## Biaxial strain in the (001) plane required for a chosen band gap in BaSr2Sn3O9 (P4/mmm)

At what biaxial strain in the (001) plane does the band gap of BaSr2Sn3O9 (P4/mmm) reach 2.085 eV, within 0.030 eV? We answer this with r2SCAN calculations in VASP 6.6.1. The crystal structures had been relaxed beforehand with PBEsol. The settings open to us are limited to -1.6, -0.8, 0, +0.8 and +1.6 %.

The first run, at 0 %, gives 1.955 eV. The value is below the target. With only one point the direction is unclear, so a second run at -1.6 % was made, giving 2.250 eV. Drawing a straight line through the last two results suggests about -0.71 %. The nearest setting we can use is -0.8 %, giving 2.101 eV. Close enough to 2.085 eV, so the search is complete.